For ZnO (wurtzite), the share of Zn replaced by Mg is varied until the band gap is within 0.1 eV of 2.4 eV. The runs use PBE in CP2K. No runs can be made at settings other than 0, 16.7, 66.7 and 100 %.

The initial run is at 16.7 %. It gives 1.1 eV. A second run at 66.7 % is needed to establish the direction, since the first value is too low. It gives 2.4 eV. With this result the target of 2.4 eV is met within the tolerance, after two runs in total.